The question for Cu3Ag3SnSb (Pmm2) is this: at which pressure does its volume per atom come to 15.453 Å³, within 0.090 Å³? Calculations with PBEsol in GPAW will tell us. Here the choice is limited: a run can be performed at 0, 4, 8 and 16 GPa, and at no other setting.

At 0 GPa, the first calculation gives a value of 16.394 Å³.

To correct a value that is too high, we use the fact that pressure lowers the volume per atom. It points to 4 GPa as the next setting, for which we find 15.841 Å³.

A straight line through the last two runs reaches the target at about 6.8 GPa. The nearest available setting is 8 GPa, which gives 15.393 Å³.

This meets the target of 15.453 Å³ within the tolerance, which brings the search to an end.